The aim was to find the share of Hf replaced by Ti at which the lattice parameter c of Hf (hcp) reached 4.685 Å, within 0.020 Å. This was determined by calculations with PBEsol in Quantum ESPRESSO 7.5. The calculations were restricted to 0, 25, 50, 75 and 100 %, and no other settings were available.

A first calculation was carried out at 0 % and gave 5.000 Å.

Because the opening run sat at an extreme of the range and its result exceeded the target, the search continued from the one side left open. Setting 50 % was tried next and yielded 4.813 Å.

From a linear estimate based on the last two runs, the target was expected at about 84 %. The next run, at 75 %, gave 4.695 Å.

This met the target of 4.685 Å within the tolerance, and no further runs were made.